This search covers 9 films with (11-20) faces. The target is a surface energy of 0.415 J/m², within 0.080 J/m², calculated with PBEsol in the unnamed plane-wave code for one candidate at a time. The table below lists the mean nearest-neighbour distance for each candidate, taken from earlier calculations.

```
candidate          crystal structure   film  mean nearest-neighbour distance (Å)
Zr3NbC2N2(11-20)                R-3m  6.4 Å                               2.1407
Al4GaSbAs4(11-20)                R3m  6.1 Å                               2.4635
GeSn4Te5(11-20)                 R-3m  8.8 Å                               2.9116
LiTiO2(11-20)                   R-3m  5.8 Å                               1.9284
RbCd4As3(11-20)                 R-3m  4.5 Å                               2.7059
ZnInAsTe(11-20)                  R3m  4.3 Å                               2.4877
MoSi2(11-20)                  P6_222  6.1 Å                               2.5069
GaInN2(11-20)                   R-3m  7.8 Å                               2.0894
Fe3Ge2(11-20)                  P-6m2  5.9 Å                               2.3571
```

Among films with (11-20) faces, a larger mean nearest-neighbour distance has in earlier results mostly gone with a lower surface energy. The search makes use of this. The search begins with Al4GaSbAs4(11-20). Its surface energy is calculated as 0.762 J/m². This is too high, so a crystal with a larger mean nearest-neighbour distance is taken next: MoSi2(11-20), whose mean nearest-neighbour distance is 2.5069 Å. It gives 2.401 J/m². The result for MoSi2(11-20) moved away from the target, contrary to the rule of thumb. The mean nearest-neighbour distance therefore does not decide the matter alone. The search continues. As the value is above the target, GeSn4Te5(11-20) is tried next, having a larger mean nearest-neighbour distance (2.9116 Å). It yields 0.318 J/m². The result falls short of the target, so the search turns to a smaller mean nearest-neighbour distance. With RbCd4As3(11-20), whose mean nearest-neighbour distance is 2.7059 Å, the value is 0.407 J/m². With the target at 0.415 J/m², this result is close enough, and the search concludes with this crystal.